HfSe2 (CdI2 type): adjusting the biaxial strain in the (0001) plane to match a given band gap

Let us find the biaxial strain in the (0001) plane at which HfSe2 (CdI2 type) reaches a band gap of 0.840 eV, to within 0.004 eV. We try settings one at a time, calculating each with VASP at the r2SCAN+rVV10 level. Only the settings -0.5, 0, +0.5 and +1 % are open to us, so we work with these.

At 0 %, the first calculation gives 0.809 eV. Too low so far. To see which way the value moves, we make a second run at -0.5 %, which gives 0.735 eV. The last step went the wrong way, so we try +0.5 %, on the other side. This gives 0.841 eV. This meets the target of 0.840 eV within the tolerance, which took three runs in all.